Question: which of these 10 crystals that contain hafnium reaches a Debye temperature of 668.9 K, within 10.0 K? I answer it by calculating candidates one by one with MACE-MPA-0 in MACE. Below is the mean atomic mass of every candidate, known before the search.

```
candidate          mean atomic mass (u)
Hf2GeSnO8 (Immm)                  56.36
HfTiNb2N4 (Pmm2)                  58.52
HfNbWC3 (P3m1)                    81.88
Hf2SeN (Pmm2)                    112.49
Hf4CoCu (C2/m)                   139.41
ZrHfTi2N4 (C2/m)                  52.68
Hf2VRuO8 (Cmm2)                   53.08
HfTi4RuC2N4 (C2)                  45.92
ZrHfTi2N4 (Cccm)                  52.68
ZrHfNi4Si4 (Cmmm)                 61.68
```

I choose using a trend from earlier results for crystals that contain hafnium: where the mean atomic mass is higher, the Debye temperature is mostly lower. I start with HfTiNb2N4, whose Debye temperature comes out as 642.7 K. The value is too low, so the next candidate is ZrHfTi2N4 (C2/m), with a lower mean atomic mass of 52.68 u. It yields 607.2 K. Contrary to the rule of thumb, ZrHfTi2N4 (C2/m) brings me further from the target. I note that the mean atomic mass is not all that counts and carry on. Since that falls short, I pick HfTi4RuC2N4, with the lower mean atomic mass of 45.92 u. Its result is 662.3 K. This is the crystal I was looking for, found after three runs.